The task: find one of 13 films with (11-20) faces whose ionisation energy is 4.53 eV, within 0.05 eV. We calculate candidates one by one with PBE+D3 in GPAW 26.7.0. We take the structures as relaxed with PBE.

Earlier work gives us the band gap for all candidates. The table collects them.

```
candidate,crystal structure,film,band gap (eV)
MgZnSe2(11-20),P3m1,8.3 Å,2.4
Zn2TeSe(11-20),P3m1,8.4 Å,1.9
Ga2SbP(11-20),–,"8 Å, Sb at the surface",1.3
AlH3(11-20),R-3c,11.2 Å,1.7
Ga2AsP(11-20),–,"8 Å, As at the surface",1.7
GaP(11-20),–,"8 Å, P at the surface",1.8
Al2SbAs(11-20),R3m,4.2 Å,1.7
CdHgTeSe(11-20),R3m,6.8 Å,1.1
GePb3C2(11-20),P3m1,4.0 Å,0.5
In3SbAsP(11-20),P3m1,8.9 Å,0.9
Hg2PBr(11-20),R3m,8.7 Å,1.3
AlGaSbAs(11-20),P3m1,6.3 Å,0.6
MgZnCdTe3(11-20),P3m1,9.1 Å,1.8
```

Among films with (11-20) faces, a larger band gap mostly goes with a higher ionisation energy, as earlier results show. This guides our next pick.

We start with CdHgTeSe(11-20). The result is 5.22 eV.

This is too high. So we pick a crystal with a smaller band gap: AlGaSbAs(11-20), with 0.6 eV. It gives 4.92 eV.

Above the target. Next comes GePb3C2(11-20), with a smaller band gap of 0.5 eV. It gives 4.51 eV.

This is within the tolerance of the target, and the search stops after three runs.